**Finding the biaxial strain in the (010) plane that gives LuScSi2O7 (C2) a desired volume per atom**

We ask at which biaxial strain in the (010) plane the volume per atom of LuScSi2O7 (C2) reaches 12.080 Å³, within 0.020 Å³, and answer this with PBE calculations in CP2K. Runs are available at -1.6, -0.8, 0, +0.8 and +1.6 % and at no other settings.

At 0 %, the starting point, the result is 12.269 Å³. The value so far is too high. Since stretching a crystal usually gives it more volume, the next run moved to -1.6 %, which gave 12.077 Å³.

This is within the tolerance of the target value, so the search ends here after two runs. An interpolation between the runs places a value of exactly 12.080 Å³ at roughly -1.575 %.